**Protocol: the strain along [001] under uniaxial stress needed for a target minimum direct gap of Ba4NaBi3O (I4/mcm)**

Using VASP 6.6.1 with PBEsol, I determine at which strain along [001] under uniaxial stress the minimum direct gap of Ba4NaBi3O (I4/mcm) is 0.65 eV, to within 0.01 eV. My calculations are restricted to the settings 0, +1, +2 and +3 %, so I cannot evaluate any value in between.

Run 1 is at +3 %. It gives 0.56 eV. The first run, at the extreme end of the available settings, gave a result that was too low, so only the settings on one side of it remain. I continue with +1 %, which gives 0.65 eV. With this the target is met, and I close the search after two runs.